Which of 8 crystals of space group I-4 has an elastic constant C13 of 104.67 GPa, within 4.00 GPa? We compute the elastic constant C13 one candidate at a time with SevenNet-l3i5 in SevenNet.

Each candidate's mean nearest-neighbour distance, from earlier calculations:

```
candidate,mean nearest-neighbour distance (Å)
ScAlCdTe4,2.71
Si4GeC5,1.91
Si4SnC5,1.93
Si4PbC5,1.93
MgCdPb2N4,2.16
GaIn2AsN4,2.04
SrCaW2O8,1.95
Sn9C,2.57
```

Following earlier results for crystals of space group I-4, in which a larger mean nearest-neighbour distance mostly came with a lower elastic constant C13, the choice is made accordingly.

First up is ScAlCdTe4: 17.25 GPa.

Since the value is too low, we pick MgCdPb2N4 with its smaller mean nearest-neighbour distance (2.16 Å) and obtain 88.60 GPa.

A linear estimate from the last two results points to a mean nearest-neighbour distance near 2.04 Å, so we take GaIn2AsN4 (2.04 Å), the nearest remaining, and get 107.19 GPa.

That is within tolerance. This crystal is the one looked for, and the search ends.